### Search of crystals that contain hafnium for a specified value of maximum zone-centre phonon frequency without LO shift

The aim is to identify which of 14 crystals that contain hafnium has a maximum zone-centre phonon frequency without LO shift of 711 cm⁻¹, within 20 cm⁻¹. The maximum zone-centre phonon frequency without LO shift is calculated for one candidate at a time, using PET-OMat-S in UPET.

Earlier calculations provide the bulk modulus for every candidate, as summarised in the following table.

```
candidate	structure	bulk modulus (GPa)
Zr5Hf2N7	C2/m	239.8
Ba2HfMnO6	P4/mmm	137.4
HfTa3C4	Pm-3m	290.0
BaHfAs2	R-3m	64.9
ZrHfN	Pm	182.3
HfTa3CN3	Amm2	296.1
ZrHf2TaN4	Cmmm	270.9
ZrHf2CN2	I4/mmm	241.1
HfNb2WN4	P2/m	288.4
HfTiAg3	P4mm	113.8
HfSnS4	I4_1/a	87.5
Zr3HfCN3	Amm2	235.3
Zr5HfN6	C2/m	238.1
Hf2Ta3C5	R-3m	275.9
```

In earlier results for crystals that contain hafnium, those with a higher bulk modulus have mostly shown a higher maximum zone-centre phonon frequency without LO shift. The search makes use of this relation when selecting candidates.

1. For HfSnS4, the first crystal considered, the calculation gives 371 cm⁻¹.
2. The value lies below the target. The search therefore moves to ZrHf2TaN4, whose bulk modulus of 270.9 GPa is higher, and obtains 520 cm⁻¹.
3. As the result is too low, a candidate with a higher bulk modulus is taken next. For HfTa3CN3 (296.1 GPa), the calculation gives 710 cm⁻¹.

With this result the search is complete after three runs. The crystal matches 711 cm⁻¹ within the tolerance.